Which of 10 crystals that contain gallium reaches a minimum direct gap of 2.218 eV, within 0.100 eV? r2SCAN calculations in GPAW test one candidate at a time. All crystal structures had been relaxed with another method, PBEsol, before these runs.

Known mean atomic mass of the candidates:

<table>
<tr><th>candidate</th><th>mean atomic mass (u)</th></tr>
<tr><td>Ga2InSb3 (I-4m2)</td><td>103.26</td></tr>
<tr><td>CsRbGa6 (Cm)</td><td>79.59</td></tr>
<tr><td>AlGa2InO6 (P-3m1)</td><td>37.72</td></tr>
<tr><td>Ga7SbAs2P4 (Cm)</td><td>63.11</td></tr>
<tr><td>LiGaS2 (I-42d)</td><td>35.20</td></tr>
<tr><td>Lu2AlGaO6 (R3)</td><td>54.26</td></tr>
<tr><td>AlGa4InN6 (Cm)</td><td>42.06</td></tr>
<tr><td>Ga2InN3 (P-3m1)</td><td>49.38</td></tr>
<tr><td>GaBP2 (P-4m2)</td><td>35.62</td></tr>
<tr><td>Al2Ga5InN8 (I-4m2)</td><td>39.34</td></tr>
</table>

The choice is guided by earlier results for crystals that contain gallium: a higher mean atomic mass has mostly come with a smaller minimum direct gap.

1. Ga2InSb3 comes first. Its minimum direct gap is 0.238 eV.
2. To go up, the next choice is Ga7SbAs2P4, whose mean atomic mass of 63.11 u is lower. It gives 1.223 eV.
3. Since the result falls short of the target, the next candidate is chosen with a lower mean atomic mass. This is AlGa4InN6, with a mean atomic mass of 42.06 u, and its calculation yields 2.072 eV.
4. A straight line through the two latest results reaches the target at a mean atomic mass of about 38.44 u. Next is AlGa2InO6, the closest left at 37.72 u, giving 2.886 eV.
5. A straight line through the last two results puts the target at a mean atomic mass of about 41.28 u. Of those left, Al2Ga5InN8 comes nearest (39.34 u) and gives 2.282 eV.

This is the crystal that was wanted, and the search ends.